Finding a crystal with a given bulk modulus among crystals that contain bromine

It was to be found which of 15 crystals that contain bromine reaches a bulk modulus of 18.48 GPa, within 2.00 GPa. For this, the candidates were calculated one at a time with SevenNet-l3i5, using SevenNet. Earlier calculations have already provided the formation energy of every candidate. These values are listed here:

```
candidate                   formation energy (eV/atom)
Cs2HgPBr6 (P4/mmm)                             −0.9755
Ti2PBr (P-6m2)                                 −0.8683
Ba2AsPBr2 (P1)                                 −1.0223
Na6BrCl5 (Cmmm)                                −1.8085
Bi4AsBrO4 (C2/m)                               −0.9020
Cs4NbGaBr12 (R-3m)                             −1.3989
Cs4NbAlBr12 (R-3m)                             −1.4828
Cs2TiI3Br3 (R3m)                               −1.4498
Li5Br4Cl (I4/mmm)                              −1.6562
Cs4NbTlBr12 (R-3m)                             −1.3444
Cs2Rb3KBr6 (Cmmm)                              −1.7989
FeBiBr (Pmn2_1)                                −0.0354
RbPbBr3 (cubic perovskite)                     −1.3375
CsRb3K2Br6 (Cmmm)                              −1.7898
CsK3Br4 (Im-3m)                                −1.7783
```

The candidates were chosen with the help of earlier results for crystals that contain bromine, in which a higher formation energy mostly goes together with a higher bulk modulus. The first candidate taken was Ba2AsPBr2, and its bulk modulus came out as 31.48 GPa. To bring the result down, RbPbBr3 was taken next, as its formation energy of −1.3375 eV/atom is lower. It gave 18.85 GPa. This crystal is therefore the one that was looked for, and the search was ended there.